The search covers 12 films with (11-20) faces that contain germanium. Goal: an electron affinity of 3.28 eV, within 0.07 eV. Each candidate is run separately with r2SCAN in the unnamed plane-wave code. Earlier calculations give the band gap of each candidate:

| candidate | crystal structure | film | band gap (eV) |
|---|---|---|---|
| Si3Ge4C(11-20) | R3m | 3.7 Å | 0.8 |
| SiGe(11-20) | P-6m2 | 11.7 Å, H-capped | 1.3 |
| Ge2Pb3Te5(11-20) | – | 11 Å, Ge at the surface | 0.2 |
| CuGeAsSe(11-20) | R3m | 7.9 Å | 0.4 |
| Si2GeSn(11-20) | R3m | 6.1 Å, H-capped | 1.6 |
| Ge2Sn3C(11-20) | P3m1 | 4.1 Å | 0.6 |
| Ge3Sn(11-20) | P3m1 | 4.2 Å, H-capped | 2.8 |
| CdGeAsP(11-20) | R3m | 10.2 Å | 0.2 |
| GeSn3(11-20) | P3m1 | 4.5 Å, H-capped | 2.5 |
| ZrGe2O6(11-20) | P-31m | 9.8 Å | 4.2 |
| HgGeS(11-20) | P3m1 | 8.9 Å | 0.9 |
| GeSn5C4(11-20) | R3m | 3.7 Å | 0.9 |

Among films with (11-20) faces that contain germanium, those with a larger band gap mostly have a smaller electron affinity, according to earlier results. The choice follows that.

First up: HgGeS(11-20). Result: 4.36 eV. To bring the value down, the next candidate has a larger band gap: Ge3Sn(11-20) (2.8 eV). It returns 2.68 eV. The last two points suggest, on a straight line, a band gap of about 2.1 eV. With 2.5 eV, GeSn3(11-20) is the closest remaining choice, giving 2.93 eV. The last result is below the target, so the search moves to a smaller band gap. Si2GeSn(11-20), with 1.6 eV, gives 3.24 eV. This is the crystal that was looked for.